# Progress on matching a set maximum zone-centre phonon frequency without LO shift among crystals of space group P3m1

We have been working through 13 crystals of space group P3m1 to find one with a maximum zone-centre phonon frequency without LO shift of 363 cm⁻¹, within 20 cm⁻¹, by calculating the maximum zone-centre phonon frequency without LO shift of each candidate in turn with PBEsol in the unnamed code.

As a starting point, the bulk modulus of each candidate, obtained in earlier calculations, is given in the table below.

| candidate | bulk modulus (GPa) |
|---|---|
| AlIn3Sb3N | 51.08 |
| Mg2ZnCdSe4 | 51.61 |
| In3SbAsP | 52.76 |
| Zn3TeSeS | 61.72 |
| MoSi2C3 | 224.60 |
| ZrTa3Al2C2 | 185.93 |
| Ti2CoNi2Si4 | 174.02 |
| Al2SbAs | 60.78 |
| B2PN | 222.69 |
| MgHg2Te3 | 39.60 |
| ZrWN | 247.34 |
| Ta2VCN2 | 331.94 |
| TaMo2CN2 | 366.47 |

For crystals of space group P3m1, previous results indicate that the maximum zone-centre phonon frequency without LO shift tends to be higher where the bulk modulus is higher, and the choice of the next candidate followed this trend. A first calculation, for MgHg2Te3, yielded a maximum zone-centre phonon frequency without LO shift of 246 cm⁻¹. With the value below the target, we moved to Al2SbAs, whose bulk modulus of 60.78 GPa is higher, and found 368 cm⁻¹. This is the crystal that was sought, so the search ended here after two runs.